Search over pressure for a chosen volume per atom of BaSc2SnO6 (R32)

For BaSc2SnO6 (R32), the pressure is varied until the volume per atom reaches 13.44 Å³ within 0.08 Å³. Each run is a PET-OMat-S calculation in UPET 0.3.1. No values are stored for settings other than 0, 4, 8, 12 and 16 GPa.

At 16 GPa, the starting run gives 12.45 Å³. The value so far is too low. Since pressure lowers the volume per atom, the next run uses 12 GPa, which gives 12.75 Å³. A straight line through the last two runs reaches the target at about 2.8 GPa. The nearest available setting is 4 GPa, which gives 13.48 Å³. This is within the tolerance, so the search ends here.